To find the biaxial strain in the (0001) plane at which SrMg2Sb2 (P-3m1) has an in-plane stress of 0.93 GPa (within 0.20 GPa), I ran a series of PBEsol calculations in GPAW 26.7.0. No settings other than -2, -1, +1 and +2 % can be used for the runs.

At -2 %, the calculation gives -1.97 GPa. Because more stretching needs more tensile stress, and the current value is too low, the appropriate next step is -1 %. The run there gives -0.95 GPa. Drawing a straight line through the two most recent points puts the target near +0.8 %, so the next run is at +1 %, the closest setting available, and it yields 0.88 GPa. This meets the target within the tolerance. The search is complete after three runs.